**Biaxial strain in the (10-10) plane as a route to a target mean nearest-neighbour distance in Li9P2N (R-3m)**

Calculations with PBEsol in Quantum ESPRESSO serve to find the biaxial strain in the (10-10) plane that brings the mean nearest-neighbour distance of Li9P2N (R-3m) to 2.1944 Å, to within 0.0050 Å. Calculations are available only at -3, -1.5, 0, +1.5 and +3 %, so the answer must be chosen from these settings.

In the first run, at 0 %, the value obtained is 2.1827 Å.

Because stretching a crystal usually moves its atoms apart, a value that is too low calls for a move to +1.5 %. That setting gives 2.1971 Å. The target of 2.1944 Å is thereby reached within the tolerance, after two runs in total.